Among 9 crystals of four elements, one with a transverse speed of sound within 0.1 km/s of 3.8 km/s is sought. Calculations with PET-OMat-S in UPET are run for one candidate at a time. Each candidate's mean nearest-neighbour distance comes from earlier calculations and is shown in the following table.

| candidate | mean nearest-neighbour distance (Å) |
|---|---|
| AlRhRuW (P4mm) | 2.62 |
| Sc2AlInN4 (C2/m) | 2.17 |
| Ag2SnPbS4 (C2/m) | 2.72 |
| Al2GaAsN2 (Imm2) | 2.03 |
| Ti4Ni3PtSi4 (P-43m) | 2.44 |
| PdSnTe2S2 (P2/m) | 2.61 |
| NbCrW2N4 (P3m1) | 2.15 |
| Al3GaIn2As6 (P3m1) | 2.52 |
| HfTiSnN3 (I4mm) | 2.22 |

Earlier results for crystals of four elements show that those with a larger mean nearest-neighbour distance mostly have a lower transverse speed of sound. This guides the choice of candidates.

First in line is PdSnTe2S2, with a transverse speed of sound of 1.6 km/s. The result falls short of the target. Moving to a smaller mean nearest-neighbour distance, the next candidate is Al2GaAsN2 (2.03 Å), which gives 4.0 km/s. A linear estimate from the last two results gives a mean nearest-neighbour distance of about 2.08 Å. With 2.15 Å, NbCrW2N4 is the closest of the remaining crystals, and it yields 3.9 km/s. With this result, the search has found its crystal.